The aim is to find the strain along [001] under uniaxial stress at which GeSn3O4 (Cm) has a band gap of 0.448 eV, within 0.001 eV. Method: PBE in CP2K. All geometries come from an earlier relaxation with rev-vdW-DF2. Runs are possible only at the following settings: -1, 0, +1 and +2 %.

Starting at 0 % gives 0.445 eV. The value is below the target. With one run the direction is unknown, so a second run follows at +2 %. It gives 0.492 eV. With the target between 0 % and +2 %, +1 % is tried next. It gives 0.447 eV. The result lies within the tolerance, so no further run is needed.